Search for the pressure that gives GeSb2Te4 (R-3m) the wanted shortest interatomic distance

Here the question is at what pressure the shortest interatomic distance of GeSb2Te4 (R-3m) comes to 2.76 Å within 0.02 Å, and it is answered by PBE+D3(BJ) calculations run in the unnamed code. At -1, 0, 0.9, 2.1, 4.5, 9, 15, 22.5 and 30 GPa, and at no other setting, runs could be performed.

The search begins at 0 GPa, where the result is 2.96 Å. It is known that pressure usually brings the atoms closer together. With the current value too high, 4.5 GPa is chosen next and yields 2.89 Å. Next, 15 GPa is chosen as the available setting nearest to 12.86 GPa, where a straight line through the last two results meets the target. It gives 2.76 Å. Since this is within the tolerance, no further runs are needed, and the search is complete after three runs.